## The mean nearest-neighbour distance of Sb (R-3m) as a function of pressure

For Sb (R-3m), the task is to locate the pressure that gives a mean nearest-neighbour distance of 2.910 Å, with a tolerance of 0.001 Å. The runs are done with revTPSS in VASP 6.6.1. We cannot choose the setting freely, because runs are possible only at 0, 1.5, 3 and 4.5 GPa.

Our first run is at 0 GPa. It gives 2.928 Å. Our current result is too high. We know from physics that pressure usually brings the atoms closer together. This points to 3 GPa as the next setting, and the calculation gives 2.910 Å. Since this lies within the tolerance, no further runs are needed. In total the search took two runs.